The task: find which of 8 point defects in crystals that contain bismuth reaches a change in volume per atom of -2.114 %, within 0.200 %, calculating one candidate at a time with PBE+D4 in CP2K.

Known values of distance to the site's neighbours from earlier calculations:

```
candidate  crystal structure                                                                defect  mean distance to neighbours (Å)
BiSb3Te6                 R3m                                                               16.7% P                            2.743
Bi4Se3                  R-3m  Br-doped, +0.8% biaxial strain in the (0001) plane, cell of 28 atoms                            3.199
BiTe                   P-3m1                                                              16.7% Se                            3.098
Ba2Ag2BiP              P-6m2                                                              5.56% Cs                            3.674
Bi2Te3                  R-3m                                             P-doped, cell of 35 atoms                            2.760
BiSbTe3                 R-3m                                                               5.56% P                            2.669
Bi4Te3                  R-3m                                                               16.7% P                            2.946
Bi3TeSe2               P-3m1                                                                 25% P                            2.776
```

Among point defects in crystals that contain bismuth, a larger distance to the site's neighbours mostly goes with a larger change in volume per atom, according to earlier results. The search uses this.

First comes Ba2Ag2BiP with 5.56% Cs, which gives 0.950 %.

This is more than the target, which points toward a smaller distance to the site's neighbours. Br-doped Bi4Se3, with 3.199 Å, gives 0.517 %.

The value is too high, so Bi4Te3 with 16.7% P is tried next for its smaller distance to the site's neighbours of 2.946 Å. It gives -5.066 %.

A straight line through the last two results puts the target at a distance to the site's neighbours of about 3.080 Å. Of the crystals left, BiTe with 16.7% Se comes nearest (3.098 Å), and it gives -2.296 %.

The search therefore ends here with the crystal sought.